Here the search runs over crystals, not settings: 12 crystals that contain hafnium, each calculated in turn with PBE in VASP, until one has a maximum zone-centre phonon frequency without LO shift of 747.95 cm⁻¹ within 20.00 cm⁻¹.

The table below lists the volume per atom of every candidate, taken from earlier calculations.

<table>
<tr><th>candidate</th><th>structure</th><th>volume per atom (Å³)</th></tr>
<tr><td>ZrHfN</td><td>Cmmm</td><td>15.8</td></tr>
<tr><td>CsLaHf2O6</td><td>P4/mmm</td><td>14.5</td></tr>
<tr><td>Ba2HfTiO6</td><td>Amm2</td><td>14.3</td></tr>
<tr><td>SrHfO3</td><td>R3m</td><td>14.2</td></tr>
<tr><td>SrHfTiSnO6</td><td>F-43m</td><td>13.2</td></tr>
<tr><td>HfTi2C3</td><td>I4/mmm</td><td>11.1</td></tr>
<tr><td>Hf2Sn2PI</td><td>P4mm</td><td>22.7</td></tr>
<tr><td>HfTa2C3</td><td>I4/mmm</td><td>11.6</td></tr>
<tr><td>HfOs</td><td>CsCl type</td><td>17.2</td></tr>
<tr><td>CaHfAl2O6</td><td>R32</td><td>10.1</td></tr>
<tr><td>HfTaC</td><td>P3m1</td><td>15.0</td></tr>
<tr><td>Zr2HfN3</td><td>I4/mmm</td><td>12.0</td></tr>
</table>

In earlier results for crystals that contain hafnium, the maximum zone-centre phonon frequency without LO shift mostly falls as the volume per atom rises, so a larger volume per atom points to a lower maximum zone-centre phonon frequency without LO shift. This guides our choice. First comes Hf2Sn2PI: 229.77 cm⁻¹. That is too low, so the next crystal should have a smaller volume per atom: SrHfO3, with 14.2 Å³. It gives 566.36 cm⁻¹. Since the value is too low, the next candidate has a smaller volume per atom: HfTi2C3 with 11.1 Å³, giving 662.90 cm⁻¹. The result is below the target, so we move to a smaller volume per atom. The crystal CaHfAl2O6, at 10.1 Å³, gives 761.64 cm⁻¹. This crystal meets the target within the tolerance, and the search ends after four runs.